# AlCu (C2/m): choosing the share of Al replaced by Hg to reach a given lattice parameter c

At what share of Al replaced by Hg does the lattice parameter c of AlCu (C2/m) come to 6.8782 Å, within 0.0003 Å? Calculations with PET-OMat-S in UPET 0.3.1 provide the answer. I could run the calculations only at the following settings: 0, 5, 10 and 20 %.

My first calculation was made at 20 % and gave 6.9128 Å.
At the extreme setting used first, the result came out too high. This left settings on one side only, and the following run, at 10 %, gave 6.8792 Å.
The change was in the right direction but too small. A run at 0 % gave 6.8773 Å.
A straight line through the last two runs reaches the target at about 4.7 %. The nearest available setting is 5 %, and it gave 6.8787 Å.
The search ended without a match. The target of 6.8782 Å falls between the results for the neighbouring settings 0 % and 5 %, but both lie outside the tolerance. I report 5 % as the closest, at 6.8787 Å, and linear interpolation places the target near 3.2 %.